# Which of the crystals that contain selenium has the wanted effective hole mass

The task: among 15 crystals that contain selenium, find one with an effective hole mass of 0.53 mₑ, give or take 0.02 mₑ. Each candidate is calculated separately with PBEsol, using GPAW. Keep in mind that the geometries come from an earlier relaxation with r2SCAN.

Here is the minimum direct gap of each candidate, taken from earlier calculations.

```
candidate    structure  minimum direct gap (eV)
Cd2PbSe3          P3m1                      0.9
BeCd2Se3            Cc                      1.2
Cd4TeSeS2           Cm                      0.4
MgPb4Se2S3          Cm                      1.0
BePb2SeS2         P3m1                      1.2
BeCd2SeS2         P3m1                      0.8
AlGaIn6Se8        Amm2                      0.4
Mg3Te2Se          C222                      1.1
MgCd3Te2Se2       P3m1                      0.4
AlCuSeS            P-4                      1.3
ZnCd3Se4            Pm                      0.6
Zn2BeSeS2         P3m1                      1.9
Mg5Zn3Se4S4         Cm                      1.8
Mg3ZnSe4         P-43m                      2.0
Zn7HgTe7Se          Pm                      0.5
```

For crystals that contain selenium, earlier results show the minimum direct gap and the effective hole mass mostly rising together, so a larger minimum direct gap suggests a larger effective hole mass. That guides our choice. Starting with Cd4TeSeS2, we get 0.19 mₑ. Being below the target, the result points to a larger minimum direct gap. For AlCuSeS (minimum direct gap 1.3 eV), the calculation gave 0.53 mₑ. This crystal fits the target, and the search is done.